**Worked example: which strain along [100] under uniaxial stress yields the wanted maximum zone-centre phonon frequency without LO shift for SrTiO3 (Amm2)**

The task is to find the strain along [100] under uniaxial stress that brings the maximum zone-centre phonon frequency without LO shift of SrTiO3 (Amm2) to 550.5 cm⁻¹, within 0.6 cm⁻¹. Each run is a calculation with PBEsol in the unnamed plane-wave code. Runs are possible only at the settings -0.8, 0, +0.8 and +1.6 %.

A first calculation at 0 % yields 546.0 cm⁻¹. The value falls short of the target. We do not yet know the direction of change, so a second run is made at +1.6 %. The result is 539.0 cm⁻¹. From the last two points, a straight line predicts the target at roughly -1.03 %. We choose -0.8 %, which is closest. The result is 550.3 cm⁻¹. The result agrees with the target 550.5 cm⁻¹ within the tolerance. We stop after three runs.